At which biaxial strain in the (0001) plane does the volume per atom of SiC3 (R3m) come to 8.31 Å³? The answer is found by calculations with GFN1-xTB in tblite. A deviation of up to 0.02 Å³ is accepted. The available settings are limited to -0.75, 0, +0.75 and +1.5 %.

The first run is at −0.75 %. It gives 8.20 Å³. The current value is too low. It is known that stretching a crystal usually gives it more volume. The search therefore moves to +0.75 %, which gives 8.40 Å³.

Fitting a straight line to the last two runs gives an estimate of +0.08 %. The run is made at 0 %, the nearest available setting. The result is 8.30 Å³. The result is close enough to the target. The search finishes after three runs.